## Finding the share of Cr replaced by Al that gives Cr2CdS4 (spinel) a chosen longitudinal speed of sound

Task: find the share of Cr replaced by Al that brings the longitudinal speed of sound of Cr2CdS4 (spinel) to 5.967 km/s. The result may deviate by 0.020 km/s. We compute with PBE in the unnamed code. We can run the calculation at 0, 25, 50, 75 and 100 %, and at no other setting.

The search begins at 0 %. This gives 5.465 km/s. An extreme setting was tried first. The value there is too low. Only one direction is left open. Setting 25 % is run next. It yields 5.594 km/s.

The linear estimate from the last two runs is about 97 %. We run the nearest setting, 100 %. The result is 5.959 km/s. This is close enough. The search is complete after three runs.